At which biaxial strain in the (100) plane does the density of Ta2O5 (Cmmm) reach 7.648 g/cm³, give or take 0.007 g/cm³? Calculations with r2SCAN in GPAW 26.7.0 can answer that. Only -0.5, 0, +0.5 and +1 % are available as settings for the runs.

The search opens at +0.5 %, with a result of 7.551 g/cm³.

The value so far is too low. Since stretching a crystal usually lowers its density, the next setting to try is 0 %, which gives 7.600 g/cm³.

The linear estimate from the last two runs is about −0.49 %. The nearest setting to that is −0.5 %, and the run there gives 7.650 g/cm³.

That is within the tolerance, so the search ends here after three runs.